**Hf2CN (Pmmn) and biaxial strain in the (100) plane: a step-by-step search for a wanted density**

In this example we want to find the biaxial strain in the (100) plane at which the density of Hf2CN (Pmmn) comes to 13.349 g/cm³, within 0.020 g/cm³. We answer this with calculations using optB88-vdW in CP2K. Only -2.4, -1.6, -0.8 and 0 % are available as settings for the runs, and any answer must be chosen from among them.

A first run at 0 % gives us 13.182 g/cm³. Because the current value is too low, we need to push it the other way. Here a basic physical fact helps: stretching a crystal usually lowers its density. Following it, we choose −0.8 % and obtain 13.343 g/cm³. That result is close enough to the target, 13.349 g/cm³, and the search ends after two runs.